Calculations with PBE in VASP are used to determine the strain along [110] under uniaxial stress at which the transverse strain of YInN2 (P4/nmm) equals 0.41 %, within 0.04 %. Calculations are available only at the following settings: -1.6, -0.8, +0.8 and +1.6 %.

The search starts at +1.6 %, with a result of -0.38 %.

It is known that a crystal that is stretched in one direction usually shrinks across it. As the value was too low, the search moved to -0.8 %, and the result was 0.20 %.

The linear estimate from the last two runs is about -1.67 %. The run is made at -1.6 %, the nearest available setting, and gives 0.42 %.

The result agrees with the target of 0.41 % within the tolerance, so no further runs were made.